Task: among 9 crystals of space group Fm-3m, locate one whose Young's modulus lies within 6 GPa of 31 GPa. Each candidate gets its own PET-OMat-S calculation in UPET 0.3.1. For each candidate, the volume per atom is already known from earlier calculations. The table collects these values.

```
candidate  volume per atom (Å³)
BiSb3                     28.51
Rb2WBr6                   35.19
MnZn6O8                   10.71
ZnWPb2O6                  13.35
Ni6Cu2C                   10.50
Rb2WI6                    43.74
NiMoPb2O6                 12.82
Sr2MnBiO6                 13.82
Ba2HgTeO6                 15.77
```

For crystals of space group Fm-3m, earlier results link a larger volume per atom to a lower Young's modulus in most cases. That guides which candidate comes next. The calculation for Ba2HgTeO6, our first pick, gives 89 GPa. Since the value is too high, we try BiSb3, which has a larger volume per atom (28.51 Å³). Result: 27 GPa. That matches 31 GPa, and the search ends with this crystal after two runs.